The goal is an in-plane stress of -4.90 GPa, within 0.40 GPa, for AlAs (wurtzite). The setting to adjust is the biaxial strain in the (0001) plane, and each run uses GFN1-xTB in tblite. The settings that can be run are -3, -1.5, +1.5 and +3 %, and nothing in between.

A first calculation at +3 % yields 3.66 GPa. So far the result is too high, and it is known that more stretching needs more tensile stress. The search therefore continues with -1.5 % and obtains -2.20 GPa. From a linear estimate based on the last two runs, the target lies near -3.6 %. The closest setting we can use is -3 %, giving -4.67 GPa. That is close enough to -4.90 GPa to lie within the tolerance, so the search stops after three runs.